At which pressure does the lattice parameter b of SrHfSb6 (Cm) reach 8.5204 Å, within 0.0100 Å? Calculations with RPBE in SIESTA 5.4.2 answer this. The available settings are limited to 0, 1.5, 3 and 6 GPa.

The search begins at 0 GPa, which gives 8.6959 Å. So far the value is too high. It is known that pressure usually shortens the lattice parameters. This points to 3 GPa as the next setting. The result is 8.5220 Å. This is within the tolerance of the target. The search ends with two runs in total.